We look for the biaxial strain in the (100) plane at which GaAl3N4 (I-42m) has a mean nearest-neighbour distance of 1.8933 Å, within 0.0010 Å. All runs use PBE in VASP 6.6.1. Runs are possible only at -4.5, -3, -1.5 and 0 %.

The first run, at 0 %, gives 1.9116 Å.

The value so far is too high. Since stretching a crystal usually moves its atoms apart, the next run used -3 %, which gave 1.8928 Å.

The result meets the target of 1.8933 Å within tolerance, and the search is complete.

Interpolated between runs, exactly 1.8933 Å corresponds to about -2.92 %.